The question is what strain along [001] under uniaxial stress brings the density of Li2IrO3 (C2/m) to 5.269 g/cm³, give or take 0.006 g/cm³. It is settled by SevenNet-0 calculations in SevenNet. No setting other than 0, +1, +2 and +3 % can be run.

The search begins at 0 %, which gives 5.312 g/cm³. The value so far is too high. Since stretching a crystal usually lowers its density, the next setting is +1 %, on the side this points to. It gives 5.281 g/cm³. The step was in the right direction but fell short. A run at +2 % gives 5.253 g/cm³. No setting meets the tolerance. The target of 5.269 g/cm³ lies between the results for +1 % and +2 %, which are neighbouring settings, but neither is close enough. The nearer is +1 %, at 5.281 g/cm³. A straight line between the two results reaches 5.269 g/cm³ at about +1.4 %.

Summary of every run, earliest first.

<table>
<tr><th>strain (%)</th><th>density (g/cm³)</th></tr>
<tr><td>0</td><td>5.312</td></tr>
<tr><td>1</td><td>5.281</td></tr>
<tr><td>2</td><td>5.253</td></tr>
</table>